Screening films with (001) faces by their ionisation energy

Here we search 9 films with (001) faces for one with an ionisation energy of 7.0 eV, accepting a deviation of 0.1 eV. The calculations, made one candidate at a time, use r2SCAN in GPAW 26.7.0. We start from earlier calculations, which provide the mean nearest-neighbour distance of each candidate. The following table summarizes them.

```
candidate,crystal structure,film,mean nearest-neighbour distance (Å)
AlAs(001),Pa-3,7.0 Å,2.4173
CaZnF4(001),I4_1/a,8.2 Å,1.9710
MgC2(001),I4/mmm,11.2 Å,1.5677
NaI(001),rock salt,12.8 Å,3.1899
BiVO4(001),I4_1/a,11.6 Å,1.8163
BaS(001),rock salt,12.9 Å,3.1542
CsRb2I3(001),–,"12 Å, Rb at the surface",3.7609
CsI(001),–,"12 Å, Cs at the surface",3.8678
MgS(001),rock salt,15.5 Å,2.5702
```

Within films with (001) faces, earlier results show that the ionisation energy is mostly lower when the mean nearest-neighbour distance is larger. This observation guides the choice that follows.

To begin with, we calculate BaS(001) and find an ionisation energy of 4.4 eV. The result lies below the target. We therefore turn to MgC2(001), which has a smaller mean nearest-neighbour distance of 1.5677 Å, and obtain 7.0 eV. Its value matches the target of 7.0 eV within the tolerance, so this crystal is the one we sought.